For Ca2Zn2SeS3 (P3m1), we search for the thickness of a film with (11-20) faces at which the electron affinity equals 2.792 eV within 0.006 eV. All runs use PBE in VASP. The set of possible settings consists of 4.2, 6.3, 8.3 and 10.4 Å and nothing in between.

The search begins at 6.3 Å, which gives 2.811 eV. This exceeds the target, and one point cannot tell the direction. A second run at 8.3 Å gives 2.792 eV. We accept this result, since it falls within the tolerance around the target 2.792 eV. The search ends after two runs.